# Search for the biaxial strain in the (0001) plane that yields a target strain normal to the plane in InP (wurtzite)

For InP (wurtzite), the biaxial strain in the (0001) plane yielding a strain normal to the plane of 1.1 % to within 0.1 % is sought. PBE+D3(BJ) calculations with SIESTA are used for this purpose. The search was confined to the discrete settings -2, -1, +1 and +2 %.

An initial run at +2 % yields -1.1 %. The value obtained so far was too low. Since a crystal that is stretched in a plane usually gets thinner across it, the search was moved to -1 %, where 0.6 % was obtained. Linear estimation based on the last two runs gives a setting of about -1.9 %. The run at -2 %, the closest available, results in 1.1 %. With this value, the target of 1.1 % is reached within the tolerance after three runs, and the search was stopped.